## Selecting a crystal by shear modulus from crystals of space group Imm2

I searched 13 crystals of space group Imm2 for a shear modulus of 122.67 GPa within 5.00 GPa. The shear modulus of each candidate was computed individually with PET-OMAD-S in UPET.

I list below the mean nearest-neighbour distance of the candidates, as known from earlier calculations.

```
candidate   mean nearest-neighbour distance (Å)
TiRuMo2CN                                 2.032
In2B3N5                                   1.691
Ti2NbCN2                                  2.114
Nb6AsP5                                   2.523
In3SbAs2                                  2.666
Al3SbAs2                                  2.491
Ga2In3As4P                                2.527
HfTaVC3                                   2.166
In5Sb2P3                                  2.595
Al2InAsN2                                 2.049
Ga3SbAs2                                  2.482
Zr8Te3SeN8                                2.318
Ga3SbAsP                                  2.453
```

Earlier results show a tendency among crystals of space group Imm2: a larger mean nearest-neighbour distance mostly goes with a lower shear modulus. This served as a guide for the choice. I began with Ga2In3As4P, which gave 28.99 GPa. With the result too low, a smaller mean nearest-neighbour distance was called for, and TiRuMo2CN (2.032 Å) came next, giving 112.53 GPa. As the result was below the target, the next candidate needed a smaller mean nearest-neighbour distance. In2B3N5, with 1.691 Å, gave 119.74 GPa. This crystal is the one that was sought, and the search ended after three runs.